At which strain along [110] under uniaxial stress does the volume per atom of ZrNbPb2O6 (P4/mmm) come to 14.596 Å³, within 0.010 Å³? We answered this with SevenNet-l3i5 calculations in SevenNet 0.13.0. Only -1.5, 0, +1.5 and +3 % are available as settings for the runs.

Starting at 0 %, we obtain 14.472 Å³. The current result is too low. Because stretching a crystal usually gives it more volume, the search moved to +3 %, which gave 14.599 Å³. This lies within the tolerance, which ends the search after two runs.